Search over biaxial strain in the (001) plane for La4Mn3FeSi4 (Pmm2), target density of states near the Fermi level 0.835 states/eV per atom within 0.005 states/eV per atom, using PBEsol in VASP 6.6.1. Runs are possible only at -3, -1.5, 0, +1.5 and +3 %.

Run 1, at -1.5 %, gives 0.844 states/eV per atom. Above target, direction unknown. Second run at 0 %: 0.876 states/eV per atom.

Wrong direction. Next -3 %, on the other side: 0.832 states/eV per atom. The target of 0.835 states/eV per atom is met within tolerance, so the search stops here. For exactly 0.835 states/eV per atom, interpolation between runs gives about -2.62 %.